At which pressure does the lattice parameter c of NbVS4 (Cmmm) come to 3.172 Å, within 0.004 Å? This is determined from PBEsol calculations carried out in VASP. Within the present scheme, calculations are possible exclusively at 0, 2, 4 and 8 GPa.

The first run, at 0 GPa, gives 3.216 Å. The current value is too high. It is known that pressure usually shortens the lattice parameters. The search therefore moves to 4 GPa, which yields 3.174 Å. This value meets the target of 3.172 Å within the tolerance, and no further run is needed.